Search among crystals of space group Pmmm for a target Fermi velocity

This search looks among 11 crystals of space group Pmmm for a Fermi velocity of 4.414 ×10⁵ m/s, within 0.070 ×10⁵ m/s, calculating one candidate at a time with revPBE in FLEUR. Relaxation of the structures had been done with PBE in advance. Each candidate's mean atomic mass is known beforehand and shown in the table below.

```
candidate  mean atomic mass (u)
TaCoCuIr                  123.9
TiVSi2                     38.7
TaCoRhIr                  133.8
ZrTiSi2                    48.8
TiTaSi2                    71.2
Co2NiIr                    92.2
TiNbSi2                    49.2
CoNiPt2                   126.9
NiPdPt2                   138.8
FeNiPt2                   126.2
HfTiSi2                    70.6
```

For crystals of space group Pmmm, earlier results indicate that the Fermi velocity is mostly lower where the mean atomic mass is higher, which informs the choice of candidate.

First, TaCoCuIr is calculated, giving 4.306 ×10⁵ m/s. Co2NiIr follows, as its mean atomic mass of 92.2 u is lower and the last result was too low. The result is 2.423 ×10⁵ m/s. The result for Co2NiIr moved away from the target, against the rule of thumb, so mean atomic mass is not all that counts. The search goes on. Since the result is too low, ZrTiSi2 is chosen for its lower mean atomic mass (48.8 u). It gives 4.427 ×10⁵ m/s. The search is complete, since this crystal's result is within the tolerance.